**Finding the pressure that gives ScTaGe2O6 (Fm-3m) the wanted minimum direct gap**

For ScTaGe2O6 (Fm-3m), I look for the pressure that brings the minimum direct gap to 1.829 eV, with a tolerance of 0.010 eV. Each run is a PW91 calculation in GPAW. The settings at which I am able to carry out runs are 0, 4, 8, 12 and 16 GPa.

A run at 0 GPa comes first, and it yields 1.632 eV.

At the extreme setting I started from, the result was too low. With just one direction left open, 4 GPa is next, and it gives 1.693 eV.

A linear estimate based on the last two runs gives about 12.9 GPa. Since 12 GPa is the nearest setting available, I run it and find 1.802 eV.

I am moving the right way but have not arrived yet. The next run, at 16 GPa, gives 1.851 eV.

No setting meets the tolerance. The target of 1.829 eV lies between the results for 12 GPa and 16 GPa, which are neighbours, but neither is close enough. The closest is 16 GPa, with 1.851 eV. A straight line between the two results reaches the target at about 14.2 GPa.